## The change in volume per atom across point defects in crystals that contain chlorine: finding a match

Our goal is a crystal with a change in volume per atom of 0.865 %, within 0.090 %, among 14 point defects in crystals that contain chlorine. With PBE+D3(BJ) in the unnamed code, we calculate one candidate at a time until we find one.

For every candidate the distance to the site's neighbours is known from earlier calculations, and the table below summarises these values.

```
candidate     crystal structure                                                                defect  mean distance to neighbours (Å)
Zr2TiSnN4Cl4               Fmm2                                            Sb-doped, cell of 36 atoms                           2.1222
VBrCl                        Cm                                            Se-doped, cell of 36 atoms                           2.4669
CaCl2                      R-3m                                            Br-doped, cell of 48 atoms                           2.8851
Ti2BrN2Cl                  Pmm2                                            Te-doped, cell of 24 atoms                           2.7761
ScCl3                       R-3  Se-doped, +1.5% biaxial strain in the (0001) plane, cell of 32 atoms                           2.6789
CuHClF                      R3m    Co-doped, −1% biaxial strain in the (0001) plane, cell of 32 atoms                           2.3394
MgZnCl4                    C2/m   In-doped, +1.6% biaxial strain in the (100) plane, cell of 36 atoms                           2.7270
Al2PBrCl2                  P2/m                                            Ti-doped, cell of 24 atoms                           2.4161
Ir2Br3Cl3                    Pm                                            Se-doped, cell of 32 atoms                           2.3848
CaMgCl4                    C2/m                                            Se-doped, cell of 36 atoms                           2.7458
CdCl2                     P-4m2                                            In-doped, cell of 24 atoms                           2.6221
HfTiCl8                      P2                                             S-doped, cell of 30 atoms                           2.5201
Sb4P3Cl3                     Pm                                                               8.33% S                           2.5039
TiCl3                       R-3                                                              12.5% Cd                           2.6099
```

Among point defects in crystals that contain chlorine, earlier results show that the change in volume per atom is mostly larger when the distance to the site's neighbours is larger, which gives us a sensible order in which to test the candidates. Our first choice is Ti-doped Al2PBrCl2. Its change in volume per atom is 0.327 %. Since we are below the target, the next candidate should have a larger distance to the site's neighbours. We choose Sb4P3Cl3 with 8.33% S, whose distance to the site's neighbours is 2.5039 Å, and get −0.648 %. The rule of thumb fails for Sb4P3Cl3 with 8.33% S, whose result lies further from the target than before. The distance to the site's neighbours alone does not settle the matter, and we carry on. Because the value is below the target, we look for a larger distance to the site's neighbours and take Te-doped Ti2BrN2Cl (2.7761 Å). Its result is 1.678 %. From the last two results, a linear estimate gives a distance to the site's neighbours of roughly 2.6810 Å. Among the candidates left, Se-doped ScCl3 is nearest with 2.6789 Å. The result is 0.142 %. A straight line through the last two results puts the target at a distance to the site's neighbours of about 2.7247 Å. Nearest remaining: In-doped MgZnCl4 (2.7270 Å), which gives 0.808 %. That makes this crystal the one sought, and no further candidates need to be checked.